A minimum optical phonon frequency of 98.5 cm⁻¹, within 3.0 cm⁻¹, is the target. The 12 candidates are crystals with the Heusler structure, and each is calculated individually with PBEsol in the unnamed plane-wave code. For each candidate, the volume per atom is available from earlier calculations. The table that follows gives these values.

| candidate | volume per atom (Å³) |
|---|---|
| PaInRu2 | 17.978 |
| CoRu2Sn | 14.281 |
| AlNi2Mo | 12.464 |
| ZrAlCd2 | 19.593 |
| AlCu2Pt | 12.962 |
| TiTaCu2 | 14.280 |
| AlNi2W | 12.508 |
| FeRu2Sn | 14.527 |
| Ac2ZnSn | 30.795 |
| TaNbAl2 | 16.361 |
| TaNbSi2 | 15.267 |
| PtWGe2 | 14.901 |

Earlier results for crystals with the Heusler structure point to a relation between volume per atom and minimum optical phonon frequency. A larger volume per atom mostly comes with a lower minimum optical phonon frequency. The search is guided by this relation.

1. The first candidate, AlNi2W, gives 152.4 cm⁻¹.
2. Since the result lies above the target, a crystal with a larger volume per atom is taken next: PaInRu2, at 17.978 Å³, which gives 98.0 cm⁻¹.

This value is within the tolerance. The search thus ends after two runs with this crystal.